## Screening of crystals that contain iodine for a chosen Debye temperature

This search covers 11 crystals that contain iodine. It looks for a Debye temperature of 222 K, within 7 K. Each run is a MACE-MPA-0 calculation in MACE for a single candidate. Input data: the volume per atom of each candidate, from earlier calculations.

| candidate | structure | volume per atom (Å³) |
|---|---|---|
| Ag3I2Br | P-3m1 | 27.822 |
| Th2SbIO2 | P4mm | 21.653 |
| Cs2AuBiI6 | P4/mmm | 47.244 |
| Ba2I2O | Ibam | 37.304 |
| Cs2InAuI6 | P4/mmm | 43.871 |
| Th2AsIO2 | P4mm | 21.090 |
| BaZrPI | R3m | 29.624 |
| Cd2Bi2S4IBr | Cm | 27.539 |
| CaCdAsI | Pmm2 | 38.440 |
| Th2PIO2 | P4mm | 21.887 |
| Th2BiIO2 | P4mm | 22.524 |

For crystals that contain iodine, earlier results link the volume per atom to the Debye temperature. A larger volume per atom mostly means a lower Debye temperature. Candidates are chosen accordingly.

The first calculation is for Th2AsIO2. The result is 279 K.

The last result is too high. A crystal with a larger volume per atom is next. This is BaZrPI, with a volume per atom of 29.624 Å³. It gives 198 K.

Linear estimate: volume per atom of about 27.095 Å³. Nearest remaining candidate: Cd2Bi2S4IBr, at 27.539 Å³. Result: 167 K.

The rule of thumb fails for Cd2Bi2S4IBr. Its result lies further from the target. Other factors besides the volume per atom matter. Since the value is too low, Th2SbIO2 follows. Its volume per atom of 21.653 Å³ is smaller. The calculation gives 297 K.

The target should lie near a volume per atom of 25.049 Å³, by a straight line through the last two results. Th2BiIO2 has 22.524 Å³, the nearest value left. The calculation gives 220 K.

The calculation for Th2BiIO2 gives 220 K. The target is met after five runs.